## Adjustment of biaxial strain in the (001) plane to reach a target volume per atom in AgGaS2 (I-42d)

The search concerns AgGaS2 (I-42d) and asks which biaxial strain in the (001) plane brings its volume per atom to 21.321 Å³, within 0.030 Å³. The answer is obtained from r2SCAN calculations in the unnamed code. Calculations are available only at -4.5, -3, -1.5 and 0 %.

At 0 %, the starting point, the calculation gives 21.518 Å³.

Stretching a crystal usually gives it more volume, as is known. As the value so far is too high, the search continues with -1.5 %, which produces 21.339 Å³.

This lies within the tolerance, and no further runs are required.